Goal: a density of 4.324 g/cm³, within 0.100 g/cm³, among 13 crystals of space group P2/m that contain sulfur. Candidates are run singly with MACE-MPA-0+D3(BJ) in MACE.

Each candidate's mean atomic mass is known in advance:

```
candidate,mean atomic mass (u)
SnSeS,77
HfPtS4,84
ZrHfS4,66
ZrSnS4,56
TiPtS4,62
Bi4TeSe2S3,122
ZrPtS4,69
W2Se3S,106
In2SeS,85
Sb4Te3S3,97
Bi4Te3S3,131
PtSnSe2S2,89
Mo2SeS3,61
```

In earlier results for crystals of space group P2/m that contain sulfur, the mean atomic mass and the density mostly rise together. A candidate with a higher mean atomic mass is therefore expected to have a higher density.

The first candidate is PtSnSe2S2, with a density of 6.748 g/cm³.

The value is too high. ZrSnS4, whose mean atomic mass is lower at 56 u, gives 4.170 g/cm³.

A straight line through the last two results puts the target at a mean atomic mass of about 58 u. Closest among those left is Mo2SeS3 (61 u), which gives 5.544 g/cm³.

The search rule, applied to the data collected, narrows the required mean atomic mass to between 56 u and 61 u. None of the candidates still untested lies inside these limits. ZrSnS4 came closest, with 4.170 g/cm³. The search is therefore stopped without a crystal that meets the target of 4.324 g/cm³.